Which of these 8 crystals that contain lithium has a formation energy of -1.4968 eV/atom, within 0.0600 eV/atom? We calculate the formation energy one candidate at a time with PBE+D3(BJ) in CP2K.

Earlier calculations already give the mean nearest-neighbour distance of each candidate, listed below.

```
candidate              mean nearest-neighbour distance (Å)
Li2Al3Ga (Pmmm)                                      2.531
LiAgO (half-Heusler)                                 2.305
Li3Bi (Fm-3m)                                        2.855
Li2HClO (Pnma)                                       1.627
LiAgTe (half-Heusler)                                2.818
Li3Ag (P6_3/mmc)                                     2.745
LiF (rock salt)                                      2.005
BaLi2S2 (P-3m1)                                      2.554
```

Earlier results for crystals that contain lithium show that those with a larger mean nearest-neighbour distance mostly have a higher formation energy. We use this to guide the choice.

The search opens with Li3Ag. Its formation energy is -0.1478 eV/atom. The value is too high, so we went for LiF, which has a smaller mean nearest-neighbour distance of 2.005 Å. It gives -3.0425 eV/atom. The straight line through the last two results reaches the target at a mean nearest-neighbour distance of about 2.400 Å, so LiAgO, with 2.305 Å, is next. It comes out at -0.6907 eV/atom. Here is where things stand: no remaining candidate has a mean nearest-neighbour distance between 2.005 Å and 2.305 Å, which is the window the results and the search rule point to. The nearest value we found was -0.6907 eV/atom, for LiAgO. That closes the search.